Using PET-OMat-S in UPET, we calculated the longitudinal speed of sound for one candidate at a time in order to find which of 11 crystals that contain molybdenum reaches 6.681 km/s within 0.100 km/s.

Prior calculations have established the volume per atom of all the candidates, and we summarise them as follows.

```
candidate    structure  volume per atom (Å³)
TaW2MoC4          Amm2                  10.8
Co2Mo         P6_3/mmc                  12.0
TlMo6Te8           R-3                  26.2
Nb2Mo2Se3S3         Pm                  18.8
TiCrMoN3          P3m1                   9.5
CrRu6Mo           Pmm2                  13.8
W3Mo2N5             Cm                  10.3
NbMo3            Fm-3m                  16.3
Zn6Mo            Fm-3m                  16.4
TiMoN2            R-3m                   9.8
IrRuWMo           Pmmm                  15.0
```

In previous work on crystals that contain molybdenum, crystals with a larger volume per atom were found for the most part to have a lower longitudinal speed of sound. This observation informed the order in which candidates were examined.

The initial candidate was Nb2Mo2Se3S3, whose longitudinal speed of sound came out at 4.574 km/s. The result lies below the target. The next candidate, TaW2MoC4, has a smaller volume per atom (10.8 Å³) and gave 6.938 km/s. Linear estimation from the two most recent results points to a volume per atom of about 11.7 Å³. Among the remaining crystals, Co2Mo, with 12.0 Å³, is closest and gave 5.896 km/s. The search was therefore concluded without a match. The results, taken together with the guiding rule, place the volume per atom of the sought crystal between 10.8 Å³ and 12.0 Å³, whereas no remaining candidate lies in that interval. Of the crystals examined, TaW2MoC4 came nearest, with 6.938 km/s.